Among 10 crystals of two elements, the aim was to find one with a density of 5.88 g/cm³ within 0.40 g/cm³. The density was calculated for one candidate at a time with r2SCAN in the unnamed plane-wave code.

The table below lists the mean atomic mass, known in advance for each candidate.

| candidate | mean atomic mass (u) |
|---|---|
| Pb2Bi (P6/mmm) | 207.8 |
| PtPb (NiAs type) | 201.1 |
| La3Au4 (R-3) | 172.1 |
| Ga2Ru (Fddd) | 80.2 |
| Zn3Au (Cu3Au type) | 98.3 |
| Al3Rh5 (Cmmm) | 74.4 |
| CuO (wurtzite) | 39.8 |
| MgAg3 (Cu3Au type) | 87.0 |
| ReW3 (P2/m) | 184.4 |
| La2O3 (P-4m2) | 65.2 |

The choice was guided by earlier results for crystals of two elements, in which a higher mean atomic mass mostly went with a higher density. The first candidate was MgAg3, for which the density came out as 8.27 g/cm³. The value was above the target. A crystal with a lower mean atomic mass, CuO at 39.8 u, was calculated next and yielded 5.96 g/cm³. This crystal met the requirement, and the search ended after two runs.